Our task is to find the biaxial strain in the (11-20) plane for which the in-plane stress of GaAlP2 (P3m1) comes to 1.80 GPa, allowing a deviation of 0.40 GPa. The calculations are done with PBE in VASP. The available settings are -2.4, -1.2, +1.2 and +2.4 %. Any answer therefore has to be one of these values.

To start, we try +2.4 %, which gives 3.93 GPa.

The result so far is too high. Since more stretching needs more tensile stress, the next setting should lie on the side that corrects this, so we ran +1.2 %, which gave 2.02 GPa.

This result meets the target within the tolerance, so we stopped the search at this point.